### Finding the pressure that gives GaAlSb2 (P-4m2) the minimum direct gap I want

The question is at which pressure the minimum direct gap of GaAlSb2 (P-4m2) reaches 0.60 eV, within 0.02 eV, and WC calculations in FLEUR are used to find it. The crystal structures were relaxed beforehand with PBE. The choice is restricted to 0, 1, 2 and 4 GPa, since those are the only settings at which runs can be made.

Starting at 0 GPa, the calculation yields 0.26 eV. The first run used the setting at the very end of the range, and its result was too low, so the search continued with the settings on the only side left, beginning with 2 GPa. It gave 0.46 eV.

A straight line through the last two runs reaches the target at about 3.4 GPa. The nearest available setting is 4 GPa, which gives 0.60 eV. That falls within the tolerance, so no further runs are needed.